We're looking among 9 crystals of space group I4/mmm for one with a Debye temperature of 348 K, to within 10 K. We work through them one by one, using PBEsol in the unnamed plane-wave code.

We start from the mean atomic mass of each candidate, which is already known:

```
candidate	mean atomic mass (u)
Hf2TiC3	73.48
WMo8	105.72
InNi2Cu	73.94
CsRbK2Nb4O12	43.01
Zr3HfN4	63.52
MnCo5Ni2	58.37
Sc2FeGe2Sn4	85.10
Hf2Nb2C3	82.69
Ta2NbW5	171.75
```

So to pick the next candidate, we lean on what earlier results show for crystals of space group I4/mmm: those with a higher mean atomic mass mostly have a lower Debye temperature. The first candidate is MnCo5Ni2, which gives 530 K. Too high. Next is WMo8, whose mean atomic mass is higher at 105.72 u, and it gives 453 K. Fitting a straight line through the last two results, we'd want a mean atomic mass of roughly 170.29 u. Ta2NbW5 comes closest among the rest at 171.75 u. It gives 341 K. This crystal fits, and the search ends after three runs.